Finding the strain along [0001] under uniaxial stress at which NaRuO2 (R-3m) reaches a given volume per atom

This search looked for the strain along [0001] under uniaxial stress that brought the volume per atom of NaRuO2 (R-3m) to 10.501 Å³, with a tolerance of 0.010 Å³, using PET-OMat-S+D3(BJ) in UPET. Runs were possible only at the following settings: -4.5, -3, -1.5 and 0 %.

The first run, at 0 %, gave 10.724 Å³. The run left the value too high. As stretching a crystal usually gives it more volume, the setting was moved to −1.5 %, and the result was 10.663 Å³.

A straight line through the last two runs reached the target at about −5.5 %. The nearest setting available was −4.5 %, which gave 10.502 Å³. This value was accepted as within the tolerance, which ended the search.